# Crystals of space group I-4m2: screening by formation energy

The aim is to find, among 9 crystals of space group I-4m2, one with a formation energy of -0.107 eV/atom (tolerance 0.020 eV/atom). Candidates are calculated one by one using PBEsol in SIESTA.

The candidates and their volumes per atom, as obtained in earlier calculations, are as follows:

| candidate | volume per atom (Å³) |
|---|---|
| In3Sb2As | 32.949 |
| TaFeO4 | 12.189 |
| Ga3SbAs2 | 25.001 |
| AlIn2Sb3 | 32.992 |
| LiZnAgS2 | 16.897 |
| InSi | 20.969 |
| In4Te2SeS | 26.910 |
| Ti4AsC | 16.113 |
| Ge4Sn | 25.722 |

For crystals of space group I-4m2, earlier results link a larger volume per atom to a higher formation energy in most cases, so candidates were chosen with this in mind. A first calculation for Ga3SbAs2 returns -0.233 eV/atom. To bring the value up, a candidate with a larger volume per atom is needed. In4Te2SeS, whose volume per atom is 26.910 Å³, gives -0.382 eV/atom. Against expectation, In4Te2SeS took the result away from the target. Clearly more than volume per atom is involved. The search proceeds with the remaining candidates. As the result falls short of the target, the next candidate has a larger volume per atom. In3Sb2As (32.949 Å³) yields -0.111 eV/atom. The search ends with this crystal, whose result is within the tolerance.